We have 11 crystals of two elements, and we want to find one with an electronic permittivity of 2.83, within 0.20. The electronic permittivity is calculated with PBE in Quantum ESPRESSO, one candidate at a time. For each candidate, the minimum direct gap is already known from earlier calculations. The table that follows lists them.

```
candidate          minimum direct gap (eV)
SrO (rock salt)                        3.4
MgF2 (fluorite)                        6.8
CsCl (CsCl type)                       5.0
SiO2 (P4_12_12)                        5.5
ZrO2 (Pca2_1)                          4.0
RbF (rock salt)                        5.6
LiCl (NiAs type)                       6.2
Li3Sb (Fm-3m)                          2.3
GaN (wurtzite)                         1.7
BeSe (wurtzite)                        4.0
AgI (zinc blende)                      1.3
```

Let us use what is already known about crystals of two elements. For these crystals, earlier results show that a larger minimum direct gap mostly comes with a lower electronic permittivity, and this helps us decide which candidate to try.

The first candidate is Li3Sb. Its electronic permittivity comes out as 10.15. To bring the value down, a crystal with a larger minimum direct gap is needed. MgF2, with a minimum direct gap of 6.8 eV, gives 2.14. From a straight line through the two most recent results, we aim for a minimum direct gap of about 6.4 eV. The nearest candidate left is LiCl, at 6.2 eV, and the calculation gives 2.96. This matches the target of 2.83, so this crystal is the one we were looking for. The search took three runs.